Among 14 crystals of space group P4/mmm, a crystal is sought whose elastic constant C11 is 41.59 GPa, to within 9.00 GPa. For this purpose the elastic constant C11 is calculated candidate by candidate with MACE-MPA-0 using MACE. Earlier calculations provide the mean nearest-neighbour distance for every candidate. These values are collected in the following table.

```
candidate   mean nearest-neighbour distance (Å)
Ge2TeSe                                    2.92
NaGa6Pd                                    2.66
AlCu2Ru                                    2.57
Ba2Zr3SnO9                                 2.29
BaSrBiSb5                                  3.49
YPbPO                                      2.66
SrAgO2                                     2.27
BaYAu2O5                                   2.25
Al2PtRh                                    2.63
BaCaHf2O6                                  2.25
Ba2TaAlO6                                  2.16
Al2Ni3Cu                                   2.47
CaMgV2P4                                   2.58
Cs2YAuI6                                   3.21
```

For crystals of space group P4/mmm, a larger mean nearest-neighbour distance has mostly been found to go with a lower elastic constant C11 in earlier results, and the choice of the next candidate is guided accordingly. The first candidate is CaMgV2P4, for which an elastic constant C11 of 178.82 GPa is obtained. Since the value exceeds the target, a candidate with a larger mean nearest-neighbour distance is chosen, namely Cs2YAuI6 (3.21 Å). The calculation yields 38.00 GPa. Since this value lies within the tolerance, the crystal is identified as the one that was sought, two runs having been made in all.